Among 11 crystals of space group Cm that contain selenium, one with a longitudinal speed of sound of 2.85 km/s to within 0.04 km/s is sought. Candidates are calculated one after another, using PET-OMat-S+D3(BJ) in UPET. Earlier calculations give the following values of volume per atom for the candidates.

```
candidate      volume per atom (Å³)
Mg3Zn3Te2Se4                   26.2
Zn3HgSe4                       24.3
Bi3SbTe5Se                     32.4
Cd2Hg2Te3Se                    33.5
Cd4HgTeSe4                     30.0
InBi2SbTe3Se3                  29.7
Sb4Te5Se                       30.9
Cd5SnSeS5                      25.9
Mg5PbTe2Se4                    29.2
Na4Se5S                        23.2
Cd3HgTeSe2S                    29.4
```

Within crystals of space group Cm that contain selenium, earlier results associate a larger volume per atom mostly with a lower longitudinal speed of sound, which guides the choice. The first candidate is Sb4Te5Se, with a calculated longitudinal speed of sound of 2.97 km/s. As the result lies above the target, Bi3SbTe5Se is chosen next for its larger volume per atom of 32.4 Å³. It yields 2.83 km/s. This lies within the tolerance, which identifies this crystal as the one sought.